# Finding the right pressure for a chosen density in Hf2TiVO8 (Pmm2)

The aim is to find the pressure that gives Hf2TiVO8 (Pmm2) a density of 6.623 g/cm³, within 0.008 g/cm³. This is worked out with a series of calculations using r2SCAN in VASP 6.6.1. The possible settings are 0, 1.5, 3 and 4.5 GPa. Runs at other values are not an option.

A first calculation at 0 GPa yields 6.466 g/cm³. With the current value too low, we can use a simple physical fact. Pressure raises the density. Following this, the search moves to 3 GPa and obtains 6.572 g/cm³. On a straight line through the last two points, the target sits at about 4.4 GPa. The closest setting available is 4.5 GPa, with a result of 6.623 g/cm³. That is within the tolerance, so the search ends here after three runs.